## Which biaxial strain in the (001) plane gives Sr2SeSO2 (Cc) the band gap we want

Take Sr2SeSO2 (Cc). Which biaxial strain in the (001) plane gives it a band gap of 1.123 eV, to within 0.010 eV? We'll find out by running PBEsol in GPAW 26.7.0. Runs are possible at 0, +1, +2 and +3 %. That's the full list.

At +2 %, the result is 1.260 eV. That's our starting point. That's too high. One run doesn't tell us which way to go. So we try +1 % next. It gives 1.188 eV.

The straight line through the last two results reaches the target near +0.1 %. So next is 0 %, the closest we have. That gives 1.123 eV. That is close enough to 1.123 eV. The search is done after three runs.